I wanted to find the strain along [110] under uniaxial stress at which the band gap of ZrPtGe (half-Heusler) reaches 1.35 eV, within 0.01 eV, using HSE06@PBE calculations in GPAW 26.7.0. Structural relaxation was done separately, with PBEsol, before these runs. I can only run calculations at the following settings: -3, -2, -1 and 0 %.

I started at 0 % and obtained 1.43 eV. Because the first result was too high at the extreme setting, only one side of the range is left to search. I took −2 % next and obtained 1.27 eV. The linear estimate from the two latest runs is −1.0 %. Taking the nearest setting, −1 %, I obtained 1.35 eV. The result lies within the tolerance of the target, so no further runs are needed.

The following table gives each run I performed, in the order in which it was done.

```
strain (%)  band gap (eV)
0                    1.43
−2                   1.27
−1                   1.35
```